# Among crystals that contain zinc, a crystal with the wanted elastic constant C13

Which of 11 crystals that contain zinc has an elastic constant C13 of 66 GPa, within 3 GPa? The elastic constant C13 is calculated with r2SCAN in the unnamed code, one candidate at a time.

Values of the mean nearest-neighbour distance for all candidates come from earlier calculations and are shown here.

```
candidate,structure,mean nearest-neighbour distance (Å)
ZnHgSe2,P6_3mc,2.51
ZnCd2Se2S,I-4m2,2.51
ScZn4InO7,P6_3/mmc,1.98
Zn5CdS3O3,P3m1,2.08
HgZnTe2,P6_3mc,2.70
K2ZnCdSb2,P-6m2,3.05
ZnPt,P4/mmm,2.66
Zn2AlAgTe4,I-42m,2.66
Zn2HgTe3,P6_3mc,2.68
Zn2CdO3,P6_3mc,1.99
MgZnSe2,P3m1,2.49
```

Since earlier results for crystals that contain zinc show that those with a larger mean nearest-neighbour distance mostly have a lower elastic constant C13, the mean nearest-neighbour distance of each candidate offered a guide to where its elastic constant C13 would lie. The first result is that of HgZnTe2: 28 GPa. With the value too low, a candidate with a smaller mean nearest-neighbour distance follows. MgZnSe2, whose mean nearest-neighbour distance is 2.49 Å, gives 36 GPa. This is too low, so a crystal with a smaller mean nearest-neighbour distance is next: Zn2CdO3, whose mean nearest-neighbour distance is 1.99 Å. It gives 104 GPa. The result lies above the target. The next candidate therefore has a larger mean nearest-neighbour distance: Zn5CdS3O3, at 2.08 Å, which gives 67 GPa. This is the crystal sought, since its result meets the target of 66 GPa.